The ionisation energy of films that contain bismuth: selecting a candidate with a desired value

The aim here is to identify, among 12 films that contain bismuth, a crystal whose ionisation energy equals 4.31 eV within 0.08 eV. Candidates are calculated one after another with LDA in CP2K. The table below lists the mean nearest-neighbour distance of each candidate, taken from earlier calculations.

| candidate | crystal structure | film | mean nearest-neighbour distance (Å) |
|---|---|---|---|
| AlBBiAs(11-20) | R3m | 5.9 Å | 2.127 |
| Bi2SeO2(101) | I4/mmm | 7.4 Å | 2.309 |
| Bi2SO2(100) | I4/mmm | 7.6 Å | 2.287 |
| Na3Bi(10-10) | P6_3/mmc | 4.7 Å | 2.853 |
| BiPO4(001) | Cmcm | 10.8 Å | 1.666 |
| CaZnBiF(100) | P4/nmm | 4.2 Å | 2.398 |
| InBi(110) | zinc blende | 11.8 Å | 2.864 |
| NaBiS2(11-20) | R-3m | 6.0 Å | 2.741 |
| CdBiS2Cl(001) | Pnma | 18.8 Å | 2.560 |
| BiSbTe2S(010) | Pm | 6.3 Å | 2.714 |
| ZnBi(001) | Pbca | 8.3 Å | 2.585 |
| Zn2Ge2BiAs3(110) | – | 8 Å, Bi at the surface | 2.416 |

Earlier results for films that contain bismuth show that those with a larger mean nearest-neighbour distance mostly have a lower ionisation energy, and this guides the choice of candidates.

The first calculation, for BiSbTe2S(010), gives an ionisation energy of 4.98 eV. To lower the result, the search moves to a larger mean nearest-neighbour distance, selecting InBi(110) (2.864 Å). The value obtained is 4.34 eV. This identifies the crystal sought, and the search concludes after two runs.